### Selecting from crystals that contain tin by formation energy

The target is a formation energy of -0.60 eV/atom, with a tolerance of 0.04 eV/atom, among 12 crystals that contain tin. Each candidate is calculated in turn with SCAN in GPAW 26.7.0. For each candidate, the mean nearest-neighbour distance is already known from earlier calculations:

| candidate | structure | mean nearest-neighbour distance (Å) |
|---|---|---|
| MgCuSn | half-Heusler | 2.66 |
| Si6GeSn | P-42m | 2.40 |
| HfNiSn | half-Heusler | 2.61 |
| MgSn2SeS2 | I4/mmm | 2.67 |
| Si6SnPb | P-42m | 2.44 |
| LiMgSn | half-Heusler | 2.76 |
| Nb6IrSn | Pm-3 | 2.61 |
| Si3Sn | P-4m2 | 2.43 |
| SnC | zinc blende | 2.18 |
| LaSnPb2 | P4/mmm | 3.45 |
| Fe6SiGeSn | P-6 | 2.39 |
| LaSn3 | Cu3Au type | 3.38 |

Earlier results for crystals that contain tin show that those with a larger mean nearest-neighbour distance mostly have a lower formation energy. This guides the choice of candidates.

The search begins with LiMgSn, which gives -0.12 eV/atom.

That is too high, so a crystal with a larger mean nearest-neighbour distance comes next: LaSn3, with 3.38 Å. It gives -0.63 eV/atom.

This crystal is the one that was looked for, found after two runs.